### Biaxial strain in the (001) plane and the mean nearest-neighbour distance of Ba2ZrPbO6 (Fm-3m)

At which biaxial strain in the (001) plane does the mean nearest-neighbour distance of Ba2ZrPbO6 (Fm-3m) reach 2.2331 Å, within 0.0020 Å? Calculations with PBEsol in SIESTA answer this. We can compute results at -3, -2, -1 and 0 %, and at no other setting.

At 0 %, the first run yields 2.2649 Å. A value that is too high calls for a change of setting. Since stretching a crystal usually moves its atoms apart, the change went toward -2 %. This gave 2.2344 Å. This matches the target within the tolerance, so the search ends after two runs.